At what biaxial strain in its plane does the minimum direct gap of ZrHf2S6 (single layer) come to 2.393 eV, within 0.020 eV? This is settled by calculations with GLLB-SC in GPAW 26.7.0. Before these calculations, the structures were relaxed with PBEsol. No settings other than -0.75, 0, +0.75 and +1.5 % were accessible to the calculations.

The first run, at +1.5 %, gives 2.641 eV. The value from the first run, made at an extreme setting, exceeds the target. With the search thus confined to one side, +0.75 % follows and gives 2.521 eV. A straight line through the last two runs reaches the target at about -0.05 %. The nearest available setting, 0 %, gives 2.393 eV. This lies within the tolerance, and the search ends after three runs.